The minimum direct gap of Al2Ga3InAs6 (P31m) should come to 0.29 eV, within 0.01 eV. I searched for the biaxial strain in the (0001) plane that does this, using PBE+D3(BJ) in CP2K 2026.2. All crystal structures come from an earlier relaxation with PBEsol. The calculations can only be done at -0.8, 0, +0.8 and +1.6 %, so those are the values to pick from.

I started at 0 %. That gave 0.46 eV. That was above the target, and one run can't show the direction. A second run at +1.6 % gave 0.29 eV. This lies within the tolerance of the target. The search took two runs.